Calculations with PBE in SIESTA 5.4.2 were used to determine the biaxial strain in the (001) plane at which GeSnPb6 (P-42m) attains a density of 7.329 g/cm³, within 0.005 g/cm³. Within this study, runs can be made at -0.75, 0, +0.75 and +1.5 % and at no other setting.

At 0 %, the initial calculation yields 7.290 g/cm³.

At this stage the result was too low. It is known that stretching a crystal usually lowers its density, so -0.75 % was chosen next, giving 7.327 g/cm³. The result agrees with the target of 7.329 g/cm³ within the tolerance, so the search stopped here.